Searching among films that contain sulfur for a given electron affinity

The task is to find, among 14 films that contain sulfur, a crystal whose electron affinity is 4.3 eV within 0.1 eV. Each candidate is calculated in turn with PBEsol, using SIESTA 5.4.2. Before these calculations were made, each structure was relaxed using PBE. We begin with the band gap of each candidate, known from previous calculations and set out below.

| candidate | crystal structure | film | band gap (eV) |
|---|---|---|---|
| CsGaS2(001) | C2/c | 8.3 Å | 2.7 |
| Pb3Se2S(11-20) | P-3m1 | 4.3 Å | 1.6 |
| SnPb4Se3S2(11-20) | R-3m | 4.3 Å | 1.4 |
| MgBe2Pb2S5(100) | C2/m | 6.4 Å | 0.7 |
| AlCuS2(110) | I-42d | 3.8 Å | 2.9 |
| ZrTiS4(010) | P2_1/m | 5.6 Å | 0.5 |
| Zn4CdTeS4(010) | R3m | 6.0 Å | 2.1 |
| Mg2SeS(11-20) | P3m1 | 10.3 Å | 3.0 |
| In2TeS(100) | Pmn2_1 | 6.4 Å | 0.4 |
| LaAgSO(100) | P4/nmm | 8.2 Å | 1.5 |
| SrMgS2(001) | – | 12 Å, Mg at the surface | 1.8 |
| Ag2GeS3(010) | Cmc2_1 | 7.0 Å | 1.3 |
| HfTiS4(010) | Pc | 11.9 Å | 0.4 |
| Sn2PbS3(10-10) | P-3m1 | 3.6 Å | 0.5 |

In earlier results for films that contain sulfur, those with a larger band gap have mostly had a smaller electron affinity, so we choose candidates with this in mind. The search opens with CsGaS2(001), which gives 2.3 eV. Too low, so a smaller band gap is wanted. We take MgBe2Pb2S5(100) (0.7 eV), which yields 4.7 eV. A linear estimate from the last two results points to a band gap of roughly 1.0 eV. Among those not yet tried, Ag2GeS3(010) lies nearest with 1.3 eV, and we obtain 4.4 eV. So this is the crystal we were seeking, and no further candidates need be examined.